## Adjusting the share of O replaced by N until TiNbO4 (Imm2) has the required lattice parameter a

Goal: find the share of O replaced by N at which TiNbO4 (Imm2) has a lattice parameter a of 3.9066 Å (±0.0010 Å). All runs used r2SCAN in VASP. Runs are only available at 0, 6.25, 12.5 and 25 %.

A first run at 0 % gives 3.9131 Å. The value from the first run, at the edge of the available settings, is too high. That leaves one direction only, and 12.5 % gives 3.9068 Å. Close enough to 3.9066 Å, so that ends the search after two runs.